The question here is at which biaxial strain in the (001) plane the in-plane stress of Ti3MoSi8 (C222) reaches 1.56 GPa, within 0.20 GPa. I answered it with CHGNet 0.3.0 calculations in the chgnet package. The set of possible settings is -1, -0.5, +0.5 and +1 %, and no others can be run.

I started at +0.5 %. This gives 0.97 GPa. So far the result is too low. Since more stretching needs more tensile stress, the next setting should be +1 %. The run with +1 % gives 1.66 GPa. This result is within the tolerance of the target. The search ends here.